The share of Ti replaced by Hf is varied until the formation energy of Ti3VO8 (Cm), calculated with PBE in CP2K 2026.2, lies within 0.02 eV/atom of -2.99 eV/atom. The choice is limited to 0, 33.3, 66.7 and 100 %, since runs are possible only there.

The search starts at 66.7 %, which gives -3.11 eV/atom. This is too low, and one run does not show which way to go, so a second run follows at 0 %. It gives -2.87 eV/atom. The last two runs, joined by a straight line, point to about 33 %. At 33.3 %, the nearest available setting, the value is -2.99 eV/atom. That is close enough to -2.99 eV/atom. The search needed three runs in all.